For AlIn3N4 (C2/m), we search for the strain along [001] under uniaxial stress that gives a band gap of 0.622 eV, within 0.007 eV, using PBEsol as implemented in GPAW 26.7.0. We compute this quantity only at -1, 0, +1 and +2 %.

Starting at 0 %, we obtain a value of 0.680 eV.
This lies above the target, and one point cannot show how the value changes, so a second run follows at +2 %. It gives 0.565 eV.
From a linear estimate, the target lies at about +1.0 %. The nearest setting we can use is +1 %, and it yields 0.623 eV.
The value at +1 %, 0.623 eV, satisfies the target, so we stop after three runs.

For reference, the table below gives each run in chronological order.

| strain (%) | band gap (eV) |
|---|---|
| 0 | 0.680 |
| 2 | 0.565 |
| 1 | 0.623 |